The band gap of Cd3Te2Se (I-4m2) should come to 0.32 eV, within 0.01 eV. The strain along [100] under uniaxial stress that achieves this is sought with PBEsol in VASP. The available settings are -3.6, -2.4, -1.2 and 0 %, and nothing in between can be run.

The first run, at -1.2 %, gives 0.43 eV.

Above target. A second run at -3.6 % is needed to see the direction, and it gives 0.32 eV.

This lies within the tolerance. Done in two runs.